The goal is a bulk modulus of 322 GPa for TaC (rock salt), within 2 GPa. We vary the share of Ta replaced by Nb and calculate each setting with PET-OMat-S in UPET 0.3.1. Only 0, 25, 50, 75 and 100 % are available as settings for the runs.

Starting at 100 %, we obtain 284 GPa. Our first run sits at an extreme setting, and its value comes out too low. Only settings on one side remain, so we try 50 % next, which gives 301 GPa. We keep going the same way and try 25 %, which gives 311 GPa.

The direction is right but the step falls short. A run at 0 % gives 323 GPa. With this result inside the tolerance, the search is complete. Interpolating between the runs, exactly 322 GPa lies at about 2.1 %.

The table gives the full list of runs in the order in which they were made.

```
share replaced (%),bulk modulus (GPa)
100,284
50,301
25,311
0,323
```